# Matching a target band gap within crystals of 5 elements

This search covers 11 crystals of 5 elements. It looks for a band gap of 0.6 eV, within 0.1 eV. Each run is a PBE calculation in VASP for a single candidate.

Earlier calculations give the formation energy for every candidate. The table lists them.

```
candidate      structure  formation energy (eV/atom)
Ga4Tl4TeSe6S        Amm2                       -0.54
Al2Ga3InP3N3        P31m                       -0.40
Al5GaIn2As6N2         Cm                       -0.36
BaSrHfTiO6          Amm2                       -3.25
KNaTaNbO6           Pmm2                       -2.60
BaSrCa2N2Cl2         R3m                       -1.44
CaZrHfPbO6           R3m                       -2.90
Al4Ga3InAs2P6         Cm                       -0.46
Mg2Zn2SiGeO8          Cm                       -2.10
K4NbVAg2S8          F222                       -0.99
Al3BSbAs2P          Amm2                       -0.23
```

Among crystals of 5 elements, a higher formation energy mostly goes with a smaller band gap. Earlier results show this. The search uses it as a guide.

First, K4NbVAg2S8 is tried. Its band gap is 1.4 eV. Since the value is too high, Al5GaIn2As6N2 follows. Its formation energy of -0.36 eV/atom is higher. The calculation gives 0.0 eV. By a straight line through the last two points, the target needs a formation energy of about -0.63 eV/atom. Of the remaining crystals, Ga4Tl4TeSe6S is closest with -0.54 eV/atom. It yields 0.6 eV. Its value meets the target of 0.6 eV within the tolerance. The search stops with this crystal.